The aim of this series is to determine at which pressure the mean nearest-neighbour distance of LaLuAl2O6 (P4/mmm) reaches 1.982 Å, within 0.002 Å. Calculations with HSE06 in VASP are used to answer this. Runs are possible at 0, 3, 6 and 12 GPa and at no other settings.

The initial run was made at 3 GPa and produced 1.991 Å.
The value obtained so far is too high. Since pressure usually brings the atoms closer together, the next run was made at 6 GPa, which gives 1.983 Å.
The search is therefore complete, having required two runs in total.